It was to be found at which biaxial strain in the (001) plane the mean nearest-neighbour distance of W2Si3Ge (Amm2) comes to 2.6082 Å, within 0.0008 Å. For this, calculations were run with PBEsol in SIESTA. Runs can only be carried out at the following settings: 0, +0.8, +1.6 and +2.4 %.

A value of 2.6164 Å was obtained from the first run, at 0 %. Since the first run already used an extreme setting and its value came out too high, the search could only continue in one direction. The next run was made at +0.8 %, which gave 2.6163 Å. Going further in the same direction, a run at +2.4 % was made, giving 2.5997 Å. The last two runs, joined by a straight line, reach the target at about +1.58 %. The run at +1.6 %, the nearest available setting, gave 2.6078 Å. This lies within the tolerance, and the search was stopped after four runs.

The runs referred to above are summarised in the following table, in the order in which they were performed.

| strain (%) | mean nearest-neighbour distance (Å) |
|---|---|
| 0 | 2.6164 |
| 0.8 | 2.6163 |
| 2.4 | 2.5997 |
| 1.6 | 2.6078 |